Target band gap in crystals of four elements

Goal: find one of 11 crystals of four elements with a band gap of 2.677 eV, within 0.100 eV. Candidates are calculated one by one with r2SCAN in GPAW. Before these calculations, all structures had been relaxed with PBEsol.

Known mean atomic mass of each candidate:

```
candidate    structure  mean atomic mass (u)
Al2Ga3InN6        P3m1                    38
Zr2Si3GeN8        R-3m                    32
Al2Ga2Sb3P          Pm                    74
GaIn3Cu4O8        P2/m                    50
Sc2BiClO4       P4/mmm                    50
InBAsN            P3m1                    54
ZrAl2PbO6          R32                    45
Sr2TaBiO6          R-3                    66
YAlGa2As4           Pm                    69
NiPtSiGe          P2_1                    89
SrLi4Se2Br2     P4/mmm                    48
```

The choice follows a trend seen in earlier results for crystals of four elements. When the mean atomic mass is higher, the band gap is mostly smaller.

We start with ZrAl2PbO6. It gives 2.396 eV. This falls short. The next candidate, Al2Ga3InN6, has a lower mean atomic mass of 38 u. Its result is 1.260 eV. The result for Al2Ga3InN6 does not follow the rule of thumb. So mean atomic mass does not explain everything. The search continues. To raise the value, Zr2Si3GeN8 (mean atomic mass 32 u, so lower) is tried: 2.645 eV. The search is complete. This is the crystal it was looking for.